This entry looks for the biaxial strain in the (001) plane at which Sr2TiNbO6 (P4/mmm) has a mean nearest-neighbour distance of 2.139 Å, within 0.002 Å. The runs use PBE in VASP. Runs are available only at -3, -2, -1 and 0 %.

Starting at 0 % gives a value of 2.149 Å.

A value that is too high calls for a change of setting. It is known that stretching a crystal usually moves its atoms apart. This points to −1 %. With −1 %, the value is 2.139 Å. This lies close enough to the target of 2.139 Å. The search stops after two runs.